### Which pressure gives Pr2CuO4 (I4/mmm) the wanted density

Using VASP with PBE, runs for Pr2CuO4 (I4/mmm) at different values of pressure are made until the density comes within 0.020 g/cm³ of 7.408 g/cm³. Only 0, 2.5, 5, 7.5 and 10 GPa are available as settings for the runs.

Run 1, at 10 GPa, comes out at 7.707 g/cm³. Current result is too high, and pressure raises the density. That points to 5 GPa, which comes out at 7.483 g/cm³. The target should fall at about 3.3 GPa, going by a straight line through the last two runs. 2.5 GPa is the nearest available choice and gives 7.362 g/cm³. Outcome: nothing within tolerance. Results for the neighbouring settings 2.5 GPa and 5 GPa lie on either side of 7.408 g/cm³. 2.5 GPa comes closest with 7.362 g/cm³, and a straight line between the two reaches the target at about 3.5 GPa.